Calculations with PET-MAD-S 1.6 in UPET are used to find the share of Te replaced by S at which the formation energy of ZnHg2Te3 (Imm2) matches -0.335 eV/atom, with a tolerance of 0.007 eV/atom. Runs were possible at 0, 33.3, 66.7 and 100 % only, and the discussion below is confined to these settings.

The first calculation, at 33.3 %, gives -0.364 eV/atom.

The value lies below the target. To establish the direction of the dependence, the calculation is repeated at 66.7 %, where the result is -0.408 eV/atom.

From the last two runs, a linear estimate gives about 11 %. Of the available settings, 0 % lies closest, and it yields -0.337 eV/atom.

The result agrees with the target of -0.335 eV/atom to within the tolerance, so no further runs are required.